The aim is to identify, among 10 crystals that contain gallium, a crystal whose band gap is 1.23 eV within 0.05 eV. Candidates are calculated sequentially with PBE, using VASP 6.6.1.

The following table lists the mean atomic mass, already known, for each candidate.

```
candidate,structure,mean atomic mass (u)
GaIn5Sb3AsP2,Pm,95.5
Ga6AsP5,Pmm2,54.0
Ga4AsP3,P3m1,55.8
GaPt6Sb,P4/mmm,170.2
Mn3Ga,I4/mmm,58.6
LiGa2Ag,Heusler,63.6
GaBiO3,I4/mcm,65.3
LuGaAg2O4,P-1,65.6
Ga3In2Sb2As3,Cm,90.7
Al5GaN6,Cm,24.1
```

Within crystals that contain gallium, earlier results associate a higher mean atomic mass mostly with a smaller band gap, which guides the choice. The first candidate is Ga3In2Sb2As3, with a calculated band gap of 0.00 eV. The result is too low. The next candidate therefore has a lower mean atomic mass: Ga6AsP5, at 54.0 u, which gives 1.25 eV. This meets the target within the tolerance, and the crystal sought is thus identified.